Calculations in the unnamed plane-wave code with rVV10 are used here. They should find the share of Te replaced by Sb at which ReMo3Te8 (Pmm2) reaches a lattice parameter c of 6.2527 Å, within 0.0020 Å. Only a limited set of settings is available. It consists of 0, 3.12, 6.25 and 12.5 %.

We start at 12.5 %. The result is 6.2098 Å. At the end of the range, the first run gave a value that is too low. That leaves settings on one side only. Next is 6.25 %, which gives 6.2318 Å.

Next comes a linear estimate. The last two runs point to about 0.3 %. At 0 %, the closest setting, the result is 6.2514 Å. This is within the tolerance. The search ends.